The question was at which biaxial strain in the (001) plane the mean nearest-neighbour distance of LaN (rock salt) reached 2.6022 Å, within 0.0030 Å. We answered it with PBEsol+SOC calculations in VASP. Runs were possible only at 0, +1, +2 and +3 %.

At 0 %, the first run gave 2.6234 Å.
The first run had used the setting at one end of the range. Its result was too high. Only settings on one side were left. The next was +2 %. It gave 2.5851 Å.
From the last two runs, a straight line gave about +1.1 %. We took +1 %, the closest available. It gave 2.6031 Å.
The target was 2.6022 Å, and this result fell within the tolerance. The search ended.